**RbLuSe2 (R-3m): setting the mean nearest-neighbour distance by shear strain between [11-20] and [1-100]**

This section looks for the shear strain between [11-20] and [1-100] that brings the mean nearest-neighbour distance of RbLuSe2 (R-3m) to 2.98 Å within 0.01 Å. Each run is a SevenNet-0 calculation in SevenNet. The settings we are able to run are 0, +2.25, +4.5 and +6.75 %, and no others.

The first setting is 0 %, which gives 3.00 Å. The first run used the setting at one end of the range, and its result was already too high. That leaves only the settings on one side, so the next run uses +2.25 %, which gives 2.98 Å. The result lies within the tolerance, which completes the search.